# Shear modulus of crystals that contain chlorine: search for a target value

Which of 13 crystals that contain chlorine has a shear modulus of 17.7 GPa, within 0.6 GPa? The shear modulus is calculated with MACE-MPA-0 in MACE, one candidate at a time.

The following values of volume per atom come from earlier calculations on the candidates.

| candidate | structure | volume per atom (Å³) |
|---|---|---|
| Ag2ICl | R-3m | 25.604 |
| La3YCl4O4 | I4mm | 19.127 |
| Tl3ICl2 | P-6m2 | 38.391 |
| In2PCl | Pmn2_1 | 25.655 |
| Pt2NCl | P-4m2 | 15.979 |
| K3I2Cl | P-3m1 | 41.102 |
| K6BrCl5 | P2/m | 33.523 |
| K3PCl6 | Fm-3m | 31.184 |
| Na3LiCl4 | P-43m | 28.353 |
| CsSnCl3 | cubic perovskite | 35.618 |
| Mn2NCl | P-4m2 | 15.022 |
| ZnPbCl6 | R-3 | 26.197 |
| Cs2SnCl6 | Fm-3m | 34.629 |

The choice among crystals that contain chlorine is guided by earlier results. Within crystals that contain chlorine, a larger volume per atom mostly comes with a lower shear modulus.

Na3LiCl4 comes first and gives a shear modulus of 4.0 GPa.

The result falls short of the target. Pt2NCl, whose volume per atom is smaller at 15.979 Å³, follows and gives 17.5 GPa.

This crystal satisfies the target, and no further candidates are needed.